# Zn2CdHgS4 (P3m1): which thickness of a film with (11-20) faces gave the ionisation energy we were after

What we set out to find was the thickness of a film with (11-20) faces that brought the ionisation energy of Zn2CdHgS4 (P3m1) to 5.96 eV within 0.02 eV, using PBEsol calculations in VASP. Only the settings 3.9, 5.9, 7.9 and 9.8 Å are admissible for the calculations.

To begin with we ran at 3.9 Å, and the result was 6.13 eV. That first run, at the outermost setting, gave a value that was too high. Nothing lay past it, so we went the other way to 5.9 Å, and the result was 6.02 eV.

The direction was right but the step was too short. The next run, further on at 7.9 Å, gave 5.96 eV. This was close enough to 5.96 eV, so no further runs were needed.

To keep track, we put all of those runs into one table, in the order we ran them.

```
thickness (Å)  ionisation energy (eV)
3.9                              6.13
5.9                              6.02
7.9                              5.96
```